### Choosing among crystals of space group Pmm2 by Fermi velocity

The task is to find, among 10 crystals of space group Pmm2, one with a Fermi velocity of 2.68 ×10⁵ m/s within 0.20 ×10⁵ m/s. Candidates are calculated one after another using WC in FLEUR. The crystal structures had been relaxed with r2SCAN before these calculations were carried out.

We already know the mean atomic mass of all the candidates. The values are listed below.

```
candidate,mean atomic mass (u)
HgSnTeSe,131
Ag3Sb,111
TaWC2,97
TiNbCN,42
BaPbNCl,98
TiWC2,64
VWC2,65
NbWC2,75
TaWSiC,101
RhRu3,102
```

For crystals of space group Pmm2, previous calculations suggest that the mean atomic mass and the Fermi velocity tend to rise together. We choose the next candidate on that basis.

Our first candidate, TaWSiC, gives 4.01 ×10⁵ m/s.

To bring the value down, we pick a crystal with a lower mean atomic mass: NbWC2, at 75 u. This gives 3.60 ×10⁵ m/s.

The result is above the target, so we move to a crystal with a lower mean atomic mass. We choose TiWC2 (64 u), which gives 2.65 ×10⁵ m/s.

This is the crystal we were looking for, so the search stops here.